This search covers 14 crystals that contain indium. It seeks a mean nearest-neighbour distance of 2.32 Å (tolerance 0.04 Å) and calculates it with rev-vdW-DF2 in Quantum ESPRESSO for one candidate at a time.

The mean atomic mass of each candidate is already known:

| candidate | mean atomic mass (u) |
|---|---|
| In2PI (P-6m2) | 96.9 |
| AlInAs2 (P-4m2) | 72.9 |
| In4SnC2 (R3m) | 86.0 |
| AlIn3Se4 (Cm) | 85.9 |
| InBSbN (P3m1) | 65.3 |
| InBPN (P-6m2) | 42.7 |
| In2PBr (P-6m2) | 85.1 |
| In2PCl (P-6m2) | 74.0 |
| InAgSi (I4mm) | 83.6 |
| InTe (R3m) | 121.2 |
| InGeTe3 (P-31m) | 114.0 |
| Ga3In5S8 (P3m1) | 65.0 |
| InBN2 (P-3m1) | 38.4 |
| InB7N8 (Amm2) | 18.9 |

The choice is guided by earlier results for crystals that contain indium: where the mean atomic mass is higher, the mean nearest-neighbour distance is mostly larger as well. The search starts with In4SnC2, which gives 2.50 Å. The result exceeds the target, so the search moves to a lower mean atomic mass: In2PCl (74.0 u) yields 2.67 Å. The result for In2PCl moved away from the target, against the rule of thumb. Mean atomic mass is not all that counts. The search goes on. With the result too high, I selected InBPN, which has a lower mean atomic mass of 42.7 u. It yielded 2.33 Å. The match to 2.32 Å identifies this crystal as the one sought. Three runs were made in all.